Reaching a set mean nearest-neighbour distance in AlB3P2N2 (P3m1) by varying the biaxial strain in the (0001) plane

Goal: find the biaxial strain in the (0001) plane at which AlB3P2N2 (P3m1) has a mean nearest-neighbour distance of 1.8574 Å (±0.0020 Å). All runs used PBE+D3(BJ) in VASP. Runs are only available at -2.4, -1.2, 0, +1.2 and +2.4 %.

Starting at 0 %: 1.8426 Å. So far the result is too low. Because stretching a crystal usually moves its atoms apart, the setting moves to +2.4 %, which gives 1.8623 Å. Since the target falls between 0 % and +2.4 %, I tried +1.2 % in between and got 1.8583 Å. That is close enough, so the search stops after three runs. Between the runs, exactly 1.8574 Å corresponds to about +1.13 % by interpolation.